Sought: one of 11 films with (11-20) faces that contain nitrogen with an electron affinity of 2.9 eV, within 0.1 eV. Candidates are calculated one at a time with HSE06 in VASP. Before these calculations, each structure was relaxed with PBEsol.

Earlier calculations give the band gap for each candidate, as follows.

```json
[
  {"candidate": "ScGa2InN4(11-20)", "crystal structure": "P3m1", "film": "8.4 Å", "band gap (eV)": 2.397},
  {"candidate": "ScAlN2(11-20)", "crystal structure": "P3m1", "film": "10.0 Å", "band gap (eV)": 3.206},
  {"candidate": "ScInN2(11-20)", "crystal structure": "–", "film": "7 Å, Sc at the surface", "band gap (eV)": 2.344},
  {"candidate": "YScIn2N4(11-20)", "crystal structure": "–", "film": "7 Å, Y at the surface", "band gap (eV)": 2.146},
  {"candidate": "MgTiIn2N4(11-20)", "crystal structure": "P-6m2", "film": "8.8 Å", "band gap (eV)": 1.223},
  {"candidate": "AlBN2(11-20)", "crystal structure": "P3m1", "film": "5.7 Å", "band gap (eV)": 3.501},
  {"candidate": "BN(11-20)", "crystal structure": "wurtzite", "film": "7.6 Å", "band gap (eV)": 5.425},
  {"candidate": "B2PN(11-20)", "crystal structure": "R3m", "film": "7.2 Å", "band gap (eV)": 1.048},
  {"candidate": "ScInPN(11-20)", "crystal structure": "R3m", "film": "7.5 Å", "band gap (eV)": 2.017},
  {"candidate": "Y2Al5In3N10(11-20)", "crystal structure": "–", "film": "8 Å, Y at the surface", "band gap (eV)": 2.410},
  {"candidate": "YScAlN3(11-20)", "crystal structure": "P3m1", "film": "9.5 Å", "band gap (eV)": 2.012}
]
```

Among films with (11-20) faces that contain nitrogen, those with a larger band gap have mostly had a smaller electron affinity in earlier results, and the search uses this.

1. The first candidate is B2PN(11-20), with an electron affinity of 4.4 eV.
2. Too high. Next is a crystal with a larger band gap: ScAlN2(11-20), at 3.206 eV. It gives 1.7 eV.
3. The last two results, joined by a straight line, suggest a band gap of about 2.247 eV. The nearest candidate still available is ScInN2(11-20) at 2.344 eV. It gives 2.9 eV.

The result is within the tolerance. This crystal is the one sought, found after three runs.